Which of 9 crystals that contain aluminium has an effective electron mass of 0.24 mₑ, within 0.05 mₑ? We calculate the effective electron mass for one candidate at a time, with r2SCAN+rVV10 in the unnamed plane-wave code. These calculations start from structures that were already relaxed with PBEsol.

Earlier calculations give the band gap of each candidate. The table lists them.

| candidate | band gap (eV) |
|---|---|
| AlIn6As7 (I-4m2) | 0.392 |
| AlGaIn2O6 (R3) | 2.811 |
| AlIn4As2P3 (R3m) | 0.867 |
| TaNbAl2O8 (Cm) | 4.139 |
| La2LuAlO6 (P4/mmm) | 1.484 |
| La2AlGaO6 (R-3) | 4.863 |
| AlIn2Cu3O6 (C2/m) | 0.955 |
| Al2GaB2P5 (R3m) | 0.938 |
| La2ScAlO6 (P4/mmm) | 3.395 |

The choice follows a trend seen in earlier results for crystals that contain aluminium. In these crystals, the effective electron mass mostly rises with the band gap. A larger band gap usually means a larger effective electron mass.

The search begins with La2ScAlO6. The calculation gives 0.59 mₑ. Too high. AlGaIn2O6 has a smaller band gap, namely 2.811 eV, so it comes next. It gives 0.26 mₑ. This is the crystal the search was looking for.